The question is which pressure brings the mean nearest-neighbour distance of Ba2ZnWO6 (Fm-3m) to 2.1158 Å, within 0.0020 Å. Each run uses PBEsol in VASP 6.6.1. Runs can be made at 0, 2, 4 and 8 GPa and at no other settings.

Starting at 0 GPa gives 2.1349 Å. Because pressure usually brings the atoms closer together, a value that is too high points to 2 GPa. That setting gives 2.1282 Å. On a straight line through the last two points, the target lies at about 5.7 GPa. A run at the nearest setting, 4 GPa, gives 2.1216 Å. Going further in the same direction, to 8 GPa, gives 2.1097 Å. No available setting hits 2.1158 Å. The results for the neighbours 4 GPa and 8 GPa bracket it without either falling within tolerance. The best is 4 GPa at 2.1216 Å. Linear interpolation estimates about 5.9 GPa.